Finding the strain along [100] under uniaxial stress that gives Ti2AlCu (Cmmm) a target volume per atom

The target is a volume per atom of 15.286 Å³ for Ti2AlCu (Cmmm), within 0.005 Å³. We calculate with PET-OMat-S in UPET 0.3.1 to locate the strain along [100] under uniaxial stress that gives it. Runs are available at 0, +1.2, +2.4 and +3.6 % and at no other setting.

At 0 %, the first calculation yields 15.269 Å³. With the value too low, the study turns to the side that the physics favours, because stretching a crystal usually gives it more volume. It runs +2.4 % and obtains 15.324 Å³.

The last two runs define a straight line that hits the target at about +0.7 %. We calculate at the nearest available setting, +1.2 %, which gives 15.296 Å³. The search ends without a suitable setting. The target of 15.286 Å³ lies between the results for 0 % and +1.2 %, which are neighbours, but neither falls within the tolerance. The closest is +1.2 %, with 15.296 Å³, and a straight line between the two results reaches the target at about +0.8 %.